Search over biaxial strain in the (0001) plane for a given density of AlGaSbP (R3m)

This search varies the biaxial strain in the (0001) plane for AlGaSbP (R3m). The target density is 4.38 g/cm³, within 0.01 g/cm³. Each run is a calculation with PBEsol in the unnamed plane-wave code. The choice of setting is limited to -2.25, -1.5, -0.75 and 0 %.

At 0 %, the first run gives 4.23 g/cm³. The value is too low. We know that stretching a crystal usually lowers its density. So we move to -1.5 %. The result is 4.33 g/cm³. Drawing a straight line through the last two results points to about -2.25 %. The next run is at -2.25 %, the nearest possible. It gives 4.38 g/cm³. The run at -2.25 % gives 4.38 g/cm³. This meets the target of 4.38 g/cm³. Total: three runs.